## Dependence of the ionisation energy of SiC (zinc blende) on the thickness of a hydrogen-capped film with (110) faces

This section determines the thickness of a hydrogen-capped film with (110) faces that brings the ionisation energy of SiC (zinc blende) to 5.352 eV, to within 0.004 eV, using optB88-vdW as implemented in CP2K. All structures had first been relaxed using PBE, and these calculations start from the relaxed geometries. Calculations are available only at the settings 6.2, 7.8, 9.3 and 10.9 Å.

The initial run is made at 10.9 Å and gives 5.339 eV.

The result of the first run, made at an end of the range, is too low. Only settings on one side are left, and 7.8 Å comes next, giving 5.374 eV.

The target lies between the results at 7.8 Å and 10.9 Å, so the next run is made at 9.3 Å, between the two. It gives 5.354 eV.

This is close enough to the target of 5.352 eV, and the search stops.